To find the biaxial strain in the (111) plane at which the mean nearest-neighbour distance of Mg4SiPbO8 (F-43m) comes to 1.909 Å, give or take 0.001 Å, I did a series of PBEsol runs in VASP. I have 0, +1, +2 and +3 % to choose from when setting up runs, and nothing in between.

I started at 0 %, which gives 1.895 Å.

The result so far is too low. Since stretching a crystal usually moves its atoms apart, I moved to +1 %, which gives 1.900 Å.

From a linear estimate over the last two runs, the target should be near +2.8 %. The nearest setting I can use is +3 %: 1.909 Å.

This meets the target of 1.909 Å within the tolerance, and I stopped after three runs.